## The energy above the undeformed crystal of ZnO (wurtzite) as a function of isotropic strain

Using LDA in the unnamed plane-wave code, we search for the isotropic strain that gives ZnO (wurtzite) an energy above the undeformed crystal of 42 meV/atom, within 2 meV/atom. Calculations were possible only at +0.6, +1.2, +1.8, +2.4 and +3 %.

At +2.4 %, the first calculation gives 27 meV/atom.

The value so far is too low. Since the energy rises as the crystal is deformed further, the next setting should lie on the side that corrects this, so we try +3 %, which gives 42 meV/atom.

The result is within the tolerance, so the search is complete after two runs in total.